### Search over biaxial strain in the (111) plane for a prescribed in-plane stress of SiO2 (Fd-3m)

This section describes a search for the biaxial strain in the (111) plane that brings the in-plane stress of SiO2 (Fd-3m) to -2.82 GPa, within 0.30 GPa. All runs use non-SCC DFTB in DFTB+ 25.1. The set of admissible settings is restricted to -1, -0.5, +0.5 and +1 %.

Starting at +0.5 %, the value obtained is 1.47 GPa.

With the value too high, the relation that more stretching needs more tensile stress determines the side on which to continue. The run at -0.5 % returns -1.49 GPa.

A straight line through the last two runs reaches the target at about -0.95 %. The nearest available setting is -1 %, which gives -2.99 GPa.

The deviation from -2.82 GPa is within the tolerance. The search is therefore complete after three runs.

A complete record of the runs described above, in the order of execution, is given below.

\begin{tabular}{lr}
\hline
strain (\%) & in-plane stress (GPa) \\
\hline
0.5 & 1.47 \\
-0.5 & -1.49 \\
-1 & -2.99 \\
\hline
\end{tabular}